Matching a wanted minimum direct gap among crystals of three elements

The search covers 9 crystals of three elements, looking for one with a minimum direct gap of 3.908 eV, within 0.100 eV. Each candidate is calculated separately with GLLB-SC in GPAW 26.7.0. The structures themselves come from an earlier relaxation with r2SCAN+rVV10.

We already have the mean atomic mass of each crystal, as listed here.

| candidate | mean atomic mass (u) |
|---|---|
| SnICl (Pnma) | 93.69 |
| W4TeS7 (R3m) | 90.62 |
| Al3B4N7 (Cm) | 15.87 |
| AlB2N3 (Cm) | 15.10 |
| Ge7SnSe8 (Cm) | 78.68 |
| AlB2N3 (C2/m) | 15.10 |
| PbICl (Pnma) | 123.18 |
| GeICl (Pnma) | 78.33 |
| GaBN2 (P-62m) | 27.14 |

Among crystals of three elements, a higher mean atomic mass has mostly gone with a smaller minimum direct gap in earlier results, and the search uses this to pick candidates. Calculated first, Al3B4N7 yields a minimum direct gap of 5.792 eV. The value is above the target, so the next choice is Ge7SnSe8, with a higher mean atomic mass of 78.68 u, and it gives 1.486 eV. The value is below the target, so the next choice is GaBN2, with a lower mean atomic mass of 27.14 u, and it gives 4.948 eV. Since the result is too high, the search turns to GeICl, whose mean atomic mass is higher at 78.33 u. Its result is 3.892 eV. The value lies within the tolerance, which makes this crystal the answer to the search.